At what biaxial strain in the (11-20) plane does the mean nearest-neighbour distance of Sc2Ge2Te5 (P-3m1) reach 2.914 Å, to within 0.001 Å? This is answered with a series of rev-vdW-DF2 calculations in VASP 6.6.1. Runs are possible at -1, -0.5, 0, +0.5 and +1 % and at no other setting.

We start at 0 %, which gives 2.916 Å. Because stretching a crystal usually moves its atoms apart and the current value is too high, the workflow selects -1 % as the next setting. It returns 2.901 Å. The target is enclosed by the results at -1 % and 0 %. An intermediate setting, -0.5 %, returns 2.909 Å. No setting meets the tolerance. The target of 2.914 Å lies between the results for the neighbouring settings -0.5 % and 0 %, but neither is close enough. The nearer is 0 %, at 2.916 Å. A straight line between the two results reaches the target at about -0.14 %.